# Candidate selection for a required band gap among crystals of space group P1

This memo sets out a search among 16 crystals of space group P1 for a band gap of 2.6 eV within 0.1 eV, calculating one candidate at a time with PBEsol in VASP 6.6.1. The mean nearest-neighbour distance of each candidate is known from earlier calculations and is listed below.

| candidate | mean nearest-neighbour distance (Å) |
|---|---|
| ZnCd5W2N8 | 2.00 |
| CuAsN2 | 1.85 |
| Mg4Hf2SiGeN8 | 1.92 |
| Pd5Pt3Se8 | 2.43 |
| Zn2CdSe2S | 2.41 |
| GeSnSe3S | 2.33 |
| SiGeSnO6 | 1.71 |
| Ga12BiSb2As3P6 | 2.40 |
| TaNb3N4O4 | 2.01 |
| Zn4Cd8Te4Se3S5 | 2.50 |
| Ta3NbN4O4 | 2.02 |
| TiGe3N4O2 | 1.80 |
| TiSiGe2N4O2 | 1.74 |
| Al4Cu4Te3SeS4 | 2.36 |
| Cd4Si3GeAs4P4 | 2.36 |
| MgZnCd2Se4 | 2.52 |

Among crystals of space group P1, a larger mean nearest-neighbour distance has generally gone with a smaller band gap in earlier results, and the search is steered accordingly. The first calculation, for Pd5Pt3Se8, yields 0.0 eV. This is below the target, so a crystal with a smaller mean nearest-neighbour distance was chosen next: SiGeSnO6, whose mean nearest-neighbour distance is 1.71 Å. It gives 2.9 eV. From the last two results, a linear estimate puts the target at a mean nearest-neighbour distance of roughly 1.78 Å. Among those left, TiGe3N4O2 is nearest with 1.80 Å. It yielded 2.9 eV. Being too high, this points towards a larger mean nearest-neighbour distance. The candidate Mg4Hf2SiGeN8, with a mean nearest-neighbour distance of 1.92 Å, gives 2.7 eV. That identifies the crystal sought. The search is complete after four runs.